Calculations with HSE06+D3 in VASP 6.6.1 are used to find the pressure at which the band gap of CF4 (C2/c) comes to 11.96 eV, within 0.02 eV. For this question, results can be obtained at 0, 0.5, 1 and 1.5 GPa only.

A first run was made at 0 GPa, giving 11.81 eV. The first run was made at an end of the available range, and the value obtained was too low. Only settings on one side therefore remain, and 0.5 GPa is used next. A value of 11.97 eV is obtained. The value is accepted, since it falls within the tolerance of the target. The search ends after two runs. By interpolation between the runs, a value of exactly 11.96 eV is expected at about 0.469 GPa.